Finding the biaxial strain in the (001) plane that gives Te2C (Pbcn) a chosen minimum direct gap

For Te2C (Pbcn), the minimum direct gap should reach 1.16 eV, give or take 0.02 eV. The setting varied is the biaxial strain in the (001) plane, and each run uses LDA in SIESTA. Each crystal structure had first been relaxed with HSE06+D3, and these calculations build on that. Runs are available only at the following settings: -2.4, -1.2, 0, +1.2 and +2.4 %.

At 0 %, the starting point, the result is 1.10 eV. Since the result lies below the target and one run says nothing about the trend, a second run is made at -2.4 %. It yields 0.92 eV. From a straight line through the two latest results, the target should be reached at roughly +0.8 %. At +1.2 %, the nearest setting available, the result is 1.17 eV. That falls within the tolerance, which completes the search in three runs.